We look for a crystal with a substitution energy of 2.3 eV, give or take 0.1 eV, among 9 point defects in crystals that contain silicon. The substitution energy is computed for one candidate after another, with r2SCAN in VASP.

Earlier calculations give the change in volume per atom of each candidate, listed below.

```
candidate   crystal structure                      defect  change in volume (%)
CoNi2Si6                 Immm  Fe-doped, cell of 36 atoms                   0.1
Pd2Si                   P-62m  Ga-doped, cell of 27 atoms                   0.6
TiTa2Si2               P4/mbm  Sb-doped, cell of 30 atoms                   2.3
Si3Ge3N8                 P31c  Sb-doped, cell of 28 atoms                   3.0
Si4Ge                      Cm  Mg-doped, cell of 30 atoms                   1.8
GeSiC2                  P-4m2  Sb-doped, cell of 32 atoms                   1.9
CrCo2Si               Heusler  Mn-doped, cell of 32 atoms                   0.0
W2MoSi4Ge2               Fmm2  Ti-doped, cell of 27 atoms                   0.5
YRu2Si2                I4/mmm  La-doped, cell of 25 atoms                   1.4
```

In earlier results for point defects in crystals that contain silicon, the ones whose change in volume per atom is larger mostly have a substitution energy that is higher, so the change in volume per atom is a useful guide here.

First up is Mn-doped CrCo2Si, with a substitution energy of -0.8 eV. Below the target. Sb-doped GeSiC2 has a larger change in volume per atom, 1.9 %, and gives 3.1 eV. A straight line through the last two results puts the target at a change in volume per atom of about 1.5 %. Of the candidates left, La-doped YRu2Si2 comes nearest (1.4 %), and it gives 0.3 eV. Following a straight line through the two latest results, we aim for a change in volume per atom of about 1.8 %. That points to Mg-doped Si4Ge (1.8 %), which gives 2.3 eV. With that, the crystal we were after is found, after four runs.